Calculations with LDA in GPAW were used to determine the strain along [0001] under uniaxial stress at which the band gap of Si (P6_3/mmc) reaches 0.331 eV, within 0.008 eV. No settings other than 0, +0.8, +1.6 and +2.4 % were considered in the calculations.

A first run is made at 0 %. It gives 0.277 eV. The extreme setting used first gave too low a value. Consequently, only the settings on one side were left to be tried, and the run with +1.6 % followed, yielding 0.354 eV. A linear estimate through the last two results gives about +1.12 %. The closest available setting, +0.8 %, is used next and yields 0.316 eV. Between the neighbouring settings +0.8 % and +1.6 % the result passes through the target 0.331 eV, but neither setting gives a value within the tolerance. A straight line through the two results meets the target at about +1.12 %. The closer setting is +0.8 %, with 0.316 eV.